Aim: the pressure that brings the mean nearest-neighbour distance of ZrTaPb2O6 (P4/mmm) to 2.1839 Å, within 0.0020 Å. Method: r2SCAN in VASP 6.6.1. The set of settings I can compute is fixed to 0, 4, 8 and 12 GPa, and no other setting can be checked.

At 0 GPa, the first calculation yields 2.1968 Å. The last run left the value too high. Given that pressure usually brings the atoms closer together, the next setting should be 8 GPa. With it I get 2.1706 Å. I estimate the target at about 3.9 GPa with a straight line through the previous two runs. Running at 4 GPa, the nearest setting, I obtain 2.1832 Å. The result lies within the tolerance. I end the search after three runs.